Our question is this: which thickness of a film with (010) faces brings the work function of WSiGe (Cmmm) to 4.452 eV, to within 0.008 eV? To find out, we run calculations with r2SCAN in VASP. Keep in mind that the structures were first relaxed with PBE, and only then were the values calculated with another method. Only the settings 4, 8.1, 12.1 and 16.2 Å can be used for the runs, so we have to pick from this list.

We start at 16.2 Å and get 4.390 eV.
Here is what we know so far: the first run used the end of the range, and its value is too low. The remaining settings all lie on one side of it. Trying 8.1 Å next, we get 4.448 eV.
Good, that lies within the tolerance of the target value. The search ends here.